Using share of K replaced by Na to adjust the volume per atom of K3Au3Sb2 (R-3m)

For K3Au3Sb2 (R-3m), the volume per atom depends on the share of K replaced by Na. We look for the setting that gives 30.45 Å³, within 0.30 Å³, using PET-MAD-S 1.6 in UPET 0.3.1. The available settings are limited to 0, 33.3, 66.7 and 100 %. Other settings cannot be computed.

At 33.3 %, the starting point, the value comes out as 29.36 Å³. We are below the target so far. To learn which way to go, we calculate at 100 % as well, which gives 25.16 Å³.

The direction was wrong. A run on the opposite side, at 0 %, gives 30.59 Å³. The result lies within the tolerance, so no further runs are needed.